# Search over biaxial strain in the (100) plane for a chosen density of Rb6Br5Cl (C2/m)

Runs with MACE-MPA-0 in MACE are used to find the biaxial strain in the (100) plane at which Rb6Br5Cl (C2/m) reaches a density of 3.696 g/cm³. A deviation of up to 0.005 g/cm³ is accepted. Calculations are available only at -1, -0.5, 0, +0.5 and +1 %.

Run 1 is at 0 % and gives 3.645 g/cm³. A result that is too low calls for a change of setting. The change is chosen because stretching a crystal usually lowers its density. -0.5 % is taken next. It yields 3.670 g/cm³.

By a straight line through the last two results, the target lies at about -1.02 %. Of the available settings, -1 % is nearest. It yields 3.695 g/cm³. The tolerance is met. The search took three runs in total.